The target for Hf2Ti2NbN5 (Cm) is a density of 9.451 g/cm³, within 0.009 g/cm³. The setting to find is the strain along [001] under uniaxial stress, and MACE-MPA-0 calculations in MACE 0.3.16 are used for it. Calculations can be done at -1, 0, +1 and +2 % and at no other setting.

Run one is at -1 % and yields 9.518 g/cm³. The value so far is too high. Since stretching a crystal usually lowers its density, the next setting to try is +1 %. It gives 9.426 g/cm³. A linear estimate from the last two points puts the target near +0.5 %. We run the closest available setting, 0 %, and get 9.473 g/cm³. No setting meets the target. 0 % and +1 % are neighbours, and 9.451 g/cm³ lies between their results, but neither is within the tolerance. The closest is 0 %, at 9.473 g/cm³. A straight line between the two reaches 9.451 g/cm³ at about +0.5 %.